Which of 12 crystals that contain magnesium has a formation energy of -2.0641 eV/atom, within 0.1000 eV/atom? Candidates are calculated one at a time with LDA using VASP 6.6.1. Previously calculated values of the volume per atom are shown below. Each row is one candidate.

| candidate | volume per atom (Å³) |
|---|---|
| MgGeS3 (R-3) | 18.444 |
| Na2MgCd (P6_3/mmc) | 25.709 |
| Mg3Cd3As4 (P-43m) | 23.434 |
| MgAl3GaCdO8 (R3m) | 10.034 |
| MgZnTe2 (P-4m2) | 29.747 |
| TmMg (CsCl type) | 25.942 |
| MgHgSe2 (R3m) | 26.750 |
| MgSnBi2O6 (R3) | 12.828 |
| Mg5Al3 (C2) | 19.361 |
| MgAl2Ga2CdO8 (Imm2) | 10.252 |
| Mg3Hf3Tl2 (Amm2) | 20.609 |
| Mg2SO (I-42d) | 16.716 |

Candidates are chosen with one trend in mind. In earlier results for crystals that contain magnesium, those with a larger volume per atom mostly show a higher formation energy. First, MgZnTe2 is calculated. It gives -0.5948 eV/atom. The last result is too high. A smaller volume per atom should help, so Mg5Al3 (19.361 Å³) is calculated. It gives 0.0226 eV/atom. Mg5Al3 did not follow the tendency. Its result is further from the target. The volume per atom is not the whole story, and the search goes on. Being too high, the result pointed to a smaller volume per atom. MgAl3GaCdO8 (10.034 Å³) was calculated next and gave -2.8953 eV/atom. A linear estimate from the last two results points to a volume per atom near 12.691 Å³. The closest remaining candidate is MgSnBi2O6 (12.828 Å³). Its result is -2.0080 eV/atom. MgSnBi2O6 meets the target with -2.0080 eV/atom.